We now ask which of 14 films with (110) faces has an electron affinity of 0.834 eV, within 0.100 eV. The electron affinity is calculated with HSE06@PBE in GPAW 26.7.0, one candidate at a time. The crystal structures used here had been relaxed beforehand with r2SCAN. The following table gives the band gap for each candidate, as obtained in earlier calculations.

```
candidate,crystal structure,film,band gap (eV)
SrF2(110),fluorite,16.3 Å,7.5
YAuSn(110),half-Heusler,4.7 Å,0.6
ZrO2(110),I4_1/amd,7.1 Å,5.2
Rb2SiF6(110),Fm-3m,5.9 Å,8.6
Nb2O5(110),C2/m,11.0 Å,4.3
SrCl2(110),fluorite,17.1 Å,5.9
SiGe(110),zinc blende,"21.8 Å, H-capped",1.4
SiO2(110),rutile,14.8 Å,6.0
Cs2Te3(110),Cmc2_1,6.9 Å,1.9
InAgS2(110),I-42d,6.3 Å,2.6
AgGaS2(110),I-42d,6.1 Å,3.0
AlN(110),zinc blende,15.5 Å,4.1
SnC(110),zinc blende,"9.0 Å, H-capped",2.5
CdS(110),zinc blende,10.3 Å,2.4
```

Among films with (110) faces, a larger band gap has mostly gone together with a smaller electron affinity in earlier results. This helps us decide which candidate to try next.

The calculation for AlN(110) comes first and gives 2.497 eV.

Since the value is too high, the next candidate should have a larger band gap. We take SrF2(110), with 7.5 eV, which gives 0.794 eV.

This crystal is the one we were looking for, so the search ends here.